We sought the biaxial strain in the (001) plane at which the band gap of Li2TaNbO6 (C2) reached 3.714 eV to within 0.008 eV, using AM05 calculations in VASP. The structures had been relaxed beforehand with LDA. Runs were possible only at -2.25, -1.5, -0.75 and 0 %.

Starting at -1.5 %, we obtained 3.656 eV.

The value was below the target, and the direction was not yet known, so we tried -0.75 % next. This gave 3.709 eV.

It was within the tolerance, so the search stopped there.